This section searches 9 crystals that contain carbon for one with a volume per atom of 20.010 Å³. A deviation of 0.300 Å³ is allowed. Each candidate is calculated separately with LDA in CP2K. The following table gives the mean atomic mass of each candidate, which is already known.

```
candidate     structure  mean atomic mass (u)
Si3GeC6             R3m                    23
Si5GeSnC             Cm                    43
Sn2C       antifluorite                    83
MgSc2C2           P-6m2                    28
SiC                Cmmm                    20
Si2SnCO8          P-4m2                    26
ZrSi2Ge2C          Imm2                    51
Ti4AlSnC2         P-6m2                    45
MgZn3C4N8          R-3m                    24
```

Earlier results for crystals that contain carbon show a trend. Those with a higher mean atomic mass mostly have a larger volume per atom. We use this to guide the choice.

For the first run, I chose Ti4AlSnC2. Its calculated volume per atom is 13.687 Å³.

This result is too low. So the next candidate should have a higher mean atomic mass. I chose Sn2C, with a mean atomic mass of 83 u. It gives 19.921 Å³.

The result lies within the tolerance. This crystal is the answer, found after two runs.